# The minimum direct gap of SrTe (rock salt) as a function of biaxial strain in the (111) plane: locating the target

We want the biaxial strain in the (111) plane at which the minimum direct gap of SrTe (rock salt) comes to 2.149 eV, give or take 0.010 eV, and we are finding it with PBEsol in VASP. For now, the set of settings we can run is limited to -3.6, -2.4, -1.2 and 0 %.

At 0 %, the starting point, the result is 2.317 eV. A value that is too high from the very end of the range narrows things down to one side. Our next run therefore used -2.4 %, and it returned 2.150 eV. That is within the tolerance, so the search ends here after two runs.